Question: which of 9 crystals that contain carbon has a bulk modulus of 262 GPa, within 5 GPa? We calculate the bulk modulus one candidate at a time, using PET-OMat-S in UPET. Earlier calculations give the volume per atom of each candidate. The table below lists them.

```
candidate    structure  volume per atom (Å³)
Mn3In2Re3C2      P-4m2                 13.52
Ti2VC3            Immm                  9.76
Zr3V2CN4          R-3m                 10.91
Ta6VSiC4         P-6m2                 13.12
Ta4WC5            Immm                 11.08
V3Al2WC2          P3m1                 12.41
Zr2Hf4C5N           Pm                 12.57
Cr3Al4C6          R-3m                 10.19
ScVAlC           P-6m2                 14.40
```

Earlier results for crystals that contain carbon show a trend. Those with a larger volume per atom mostly have a lower bulk modulus. We use this to guide the choice.

For ScVAlC, the first candidate, we get 111 GPa.

The result is below the target. The next candidate should have a smaller volume per atom. We take Zr3V2CN4, whose volume per atom is 10.91 Å³, and get 237 GPa.

A straight line through the last two results puts the target at a volume per atom of about 10.22 Å³. Of the remaining candidates, Cr3Al4C6 comes nearest (10.19 Å³). It gives 179 GPa.

Cr3Al4C6 went the wrong way. The volume per atom alone does not decide the outcome. Since the value is too low, we look for a smaller volume per atom. Ti2VC3 has 9.76 Å³. It gives 265 GPa.

This crystal matches the target within the tolerance. The search is done.